A search over the biaxial strain in the (100) plane for a target mean nearest-neighbour distance of Al3GaB2P6 (Cm)

At which biaxial strain in the (100) plane does Al3GaB2P6 (Cm) attain a mean nearest-neighbour distance of 2.128 Å within 0.002 Å? I address this question with PBE in VASP 6.6.1. Only the settings -4.5, -3, -1.5 and 0 % could be computed, so the answer has to be chosen from among them.

At 0 %, the first calculation yields 2.151 Å. At this point my result was too high. It is known that stretching a crystal usually moves its atoms apart, so the next setting I chose was -1.5 %, and it yielded 2.140 Å. Drawing a straight line through the two most recent results, I place the target at about -3.1 %. The calculation at -3 %, the closest setting available, yields 2.129 Å. With 2.129 Å at -3 %, the target of 2.128 Å is reached after three runs.